The goal is to find, among 15 crystals that contain gallium, one with a maximum zone-centre phonon frequency without LO shift of 631.74 cm⁻¹ ± 30.00 cm⁻¹. Each candidate is calculated with MACE-MPA-0 in MACE.

For each candidate, the bulk modulus is already known from previous calculations:

\begin{tabular}{lr}
\hline
candidate & bulk modulus (GPa) \\
\hline
Mn6GaInC2 (P4/mmm) & 155 \\
GaB2AsN4 (Pm) & 181 \\
LiGa2Cd (P2/m) & 37 \\
AlGa3SbP3 (P3m1) & 68 \\
Mn3Ga2Co6Ge (P-3m1) & 177 \\
MgMn2GaNi4 (R-3m) & 138 \\
GaAlSb2 (P-4m2) & 52 \\
VGaP (P-62m) & 116 \\
Mg2GaIn2Hg (Pm) & 38 \\
GaIn2B2Sb5 (Imm2) & 54 \\
Mn3Ga2Co3 (R-3m) & 128 \\
TaNbGa2O8 (I-4m2) & 217 \\
La2AlGaO6 (P4/mmm) & 196 \\
GaCu2BS4 (I-42m) & 89 \\
Li2GaInO4 (C2/m) & 97 \\
\hline
\end{tabular}

Previous results for crystals that contain gallium show bulk modulus and maximum zone-centre phonon frequency without LO shift rising together in most cases, with a higher bulk modulus usually paired with a higher maximum zone-centre phonon frequency without LO shift. This guides the selection. The search begins with GaAlSb2, whose maximum zone-centre phonon frequency without LO shift is 285.43 cm⁻¹. The result is below the target. We move to a higher bulk modulus and try Mn6GaInC2 (155 GPa), which gives 582.06 cm⁻¹. Joining the last two results by a straight line gives a bulk modulus of about 172 GPa. Mn3Ga2Co6Ge, with 177 GPa, is nearest among those left and yields 250.18 cm⁻¹. For Mn3Ga2Co6Ge, the result moved the wrong way. The bulk modulus is evidently not the only factor. Since the value is too low, we choose TaNbGa2O8, whose bulk modulus is higher at 217 GPa. The result is 894.53 cm⁻¹. A straight line through the two latest results suggests a bulk modulus of about 201 GPa. The next run is for La2AlGaO6, at 196 GPa, and gives 649.49 cm⁻¹. This crystal meets the target of 631.74 cm⁻¹ within tolerance, so the search stops.